## Finding the pressure that gives LiBiO3 (R-3c) a target band gap

This section searches for the pressure at which LiBiO3 (R-3c) has a band gap of 1.272 eV, within 0.010 eV. The runs use r2SCAN in the unnamed code. No values are stored for settings other than 0, 2.5, 5 and 7.5 GPa.

The search opens with a run at 0 GPa, which gives 1.020 eV. With the first run at an extreme setting and a result below the target, there is no room to go further out. The search continues with 5 GPa and obtains 1.193 eV.

The last two runs, joined by a straight line, point to about 7.3 GPa. The nearest setting available is 7.5 GPa, and it gives 1.275 eV. With the target of 1.272 eV met within the tolerance, the search ends.